### Finding the thickness of a hydrogen-capped film with (110) faces that gives SiC (zinc blende) a chosen minimum direct gap

In this part I wanted to find out at which thickness of a hydrogen-capped film with (110) faces the minimum direct gap of SiC (zinc blende) reaches 1.893 eV, within 0.060 eV. To answer this I ran calculations with PBE in GPAW 26.7.0. The settings available to me were 4.7, 7.8, 10.9 and 14 Å, and no others.

The first calculation was at 4.7 Å, and the result was 2.859 eV. Since I had started at one end of the range and the result was too high, I could only move in one direction. I chose 7.8 Å next, and it gave 2.184 eV. Since the change was in the right direction but too small, I continued to 10.9 Å and got 1.901 eV. That is close enough to the target of 1.893 eV, and the search ended after three runs.